Goal: find the share of Zn replaced by Mg that gives ZnSe (zinc blende) a band gap of 2.81 eV, to within 0.06 eV. Method: HSE06@PBE in GPAW. The atomic positions and cells were first relaxed with PBEsol. The setting is limited to a fixed set. It can take 0, 25, 50, 75 and 100 %, and nothing in between.

Starting at 100 % gives 3.56 eV. The first run used the setting at one end of the range, and its value came out too high. Only settings on one side remain, so 50 % is next. It gives 2.82 eV. That is close enough to 2.81 eV. We stop here.